Using Quantum ESPRESSO 7.5 with LDA, we search for the pressure at which the mean nearest-neighbour distance of CaCu2Si2 (I4/mmm) equals 2.4516 Å, allowing 0.0030 Å. Runs can be performed at 0, 2, 4, 6 and 8 GPa, but not at any intermediate setting.

Starting at 6 GPa, we obtain 2.4390 Å. The value we have is too low, and pressure usually brings the atoms closer together. This places the next run at 4 GPa, which returns 2.4514 Å. The result falls within the tolerance, and no further runs are needed.